**Finding the thickness of a film with (110) faces at which InP (zinc blende) attains a chosen minimum direct gap**

Using PBE in VASP, I searched for the thickness of a film with (110) faces at which the calculated minimum direct gap of InP (zinc blende) equals 1.20 eV to within 0.05 eV. Calculations can be carried out only at the following settings: 4.2, 8.4, 12.6 and 16.8 Å.

My first run used 4.2 Å and gave a value of 1.83 eV. Starting from an extreme setting gave a value that was too high. With every remaining setting on one side, 8.4 Å was tried next, and the result was 1.23 eV. With this value inside the tolerance, I stopped the search after two runs in total.